Screening of crystals of four elements for a target Debye temperature

To identify a crystal with a Debye temperature of 229.9 K (tolerance 10.0 K) among 12 crystals of four elements, SevenNet-0 calculations were run in SevenNet for one candidate at a time.

The following table gives the mean atomic mass of each candidate, which was available beforehand.

| candidate | structure | mean atomic mass (u) |
|---|---|---|
| Zn3HgSe2S2 | P3m1 | 77.35 |
| Al5GaAs3P3 | P31m | 43.53 |
| Ca2MgAsN | P4/mmm | 38.68 |
| LaCeB4C4 | P4/m | 37.03 |
| NaNb2AgO6 | R3 | 41.27 |
| AlGa4SbAs4 | R3m | 72.73 |
| InSbOF5 | C2/m | 43.45 |
| Sr2TiN2F2 | I4/mmm | 41.30 |
| Cs2CuAuO2 | C2/m | 93.06 |
| AlGa3SbAs3 | Pm | 72.83 |
| La2LuAlO6 | C2/m | 57.58 |
| Sc3Al2InN6 | P3m1 | 32.31 |

Candidates were selected using the trend found earlier for crystals of four elements: a higher mean atomic mass mostly came with a lower Debye temperature. Starting with NaNb2AgO6, we obtained 341.6 K. The result was too high, so a crystal with a higher mean atomic mass was chosen next: La2LuAlO6, with a mean atomic mass of 57.58 u. It gave 387.7 K. For La2LuAlO6, the value moved away from the target in spite of the rule of thumb. Other factors besides the mean atomic mass evidently played a role, and further candidates were calculated. As the last result was too high, the search moved to a higher mean atomic mass and took Zn3HgSe2S2 (77.35 u), giving 223.4 K. This crystal met the requirement, and the search ended after three runs.